Target: a mean nearest-neighbour distance of 2.9124 Å for Y2Se3 (Pnma), within 0.0020 Å. Variable: biaxial strain in the (001) plane. Method: rev-vdW-DF2 in Quantum ESPRESSO 7.5. Only the following settings are available: -1, 0, +1 and +2 %.

First run: 0 %, giving 2.8902 Å.

Because stretching a crystal usually moves its atoms apart and the current value is too low, the next setting to try is +1 %. This yields 2.9044 Å.

A straight line through the last two runs reaches the target at about +1.6 %. The nearest available setting is +2 %. It gives 2.9135 Å.

The tolerance is met. The search stops here.